### Tuning the volume per atom of AlMo3 (Immm) by share of Mo replaced by W

This search varies the share of Mo replaced by W for AlMo3 (Immm). The target is a volume per atom of 15.755 Å³, give or take 0.020 Å³. The calculations use PBE in VASP 6.6.1. The runs are limited to 0, 33.3, 66.7 and 100 %.

We start at 33.3 %. The result is 15.637 Å³.
This lies below the target. A second run at 0 % should show which way to go. It yields 15.553 Å³.
A straight line through the last two runs reaches the target at about 80 %. The nearest available setting is 66.7 %. It gives 15.720 Å³.
The value moved toward the target but did not reach it. A run further on, at 100 %, gives 15.807 Å³.
The search ends without a match. Settings 66.7 % and 100 % are neighbours, and 15.755 Å³ falls between their results. Neither lies within the tolerance. Closest is 66.7 %, which gives 15.720 Å³. Interpolating between the two results gives about 80 %.